### Screening mean nearest-neighbour distances of crystals that contain oxygen

Which of 16 crystals that contain oxygen has a mean nearest-neighbour distance of 2.03 Å, within 0.01 Å? Candidates are calculated one at a time with MACE-MPA-0 in MACE.

The mean atomic mass of each candidate is already known and is listed below.

\begin{tabular}{lrr}
\hline
candidate & structure & mean atomic mass (u) \\
\hline
HfO & rock salt & 97 \\
Mn2AlAgO6 & P4/mmm & 34 \\
K3Ta3B2O12 & P-62m & 44 \\
KLiBi2O6 & R32 & 56 \\
Ba3ZrTi2O9 & Cmmm & 50 \\
RhIr3O8 & P2/m & 67 \\
Ta2FeO6 & P4\_2/mnm & 57 \\
SrSc2ZrO6 & P2\_1/c & 36 \\
LaYSc2O6 & R32 & 41 \\
Si3Ge2O10 & C2 & 26 \\
GaCuO2 & P6\_3/mmc & 41 \\
Ba2ZnWO6 & Fm-3m & 62 \\
TiFeO3 & R32 & 30 \\
BaCaWPbO6 & I-4 & 66 \\
VCr2AlO6 & R3 & 28 \\
AuSn2SbO6 & Pmm2 & 65 \\
\hline
\end{tabular}

For crystals that contain oxygen, past results show a higher mean atomic mass usually together with a larger mean nearest-neighbour distance. Candidates are picked accordingly.

First candidate: Ba3ZrTi2O9, with a mean nearest-neighbour distance of 2.18 Å. Too high. Next is TiFeO3, which has a lower mean atomic mass (30 u), giving 2.01 Å. The two most recent results, joined by a straight line, point to a mean atomic mass of roughly 32 u. Mn2AlAgO6, with 34 u, is the nearest remaining candidate, and its calculation gave 2.03 Å. This is the crystal we were looking for, so the search stops here.